### Screening crystals that contain aluminium for a target longitudinal speed of sound

We look among 9 crystals that contain aluminium for one with a longitudinal speed of sound of 6.18 km/s, within 0.10 km/s. Each candidate is calculated separately with r2SCAN+rVV10 in VASP.

As a guide we use the mean atomic mass, known for all candidates and listed below.

```
candidate,mean atomic mass (u)
TiAlRu2 (Heusler),69
AlCo (CsCl type),43
YAlIn2N4 (P2/m),50
Al2Cu (antifluorite),39
Al3P2N (P3m1),26
AlTlSe2 (I4/mcm),97
AlGa2SbAs2 (P3m1),73
Al3AsP2 (P3m1),36
YAlGa2N4 (P2/m),39
```

Previous results for crystals that contain aluminium indicate that the longitudinal speed of sound is mostly lower when the mean atomic mass is higher. That helps us choose among the candidates.

For YAlIn2N4, the first crystal we calculate, the longitudinal speed of sound is 6.81 km/s. The value exceeds the target, so TiAlRu2, with a higher mean atomic mass of 69 u, comes next and gives 6.66 km/s. That is too high, so the next candidate has a higher mean atomic mass: AlGa2SbAs2, with 73 u. It gives 4.92 km/s. At this point the search has to stop. We were aiming for 6.18 km/s, and the rule we followed, together with what the calculations gave, narrows the mean atomic mass to between 69 u and 73 u. No untried candidate sits in that interval. Of all three runs, the one for TiAlRu2 came nearest, at 6.66 km/s.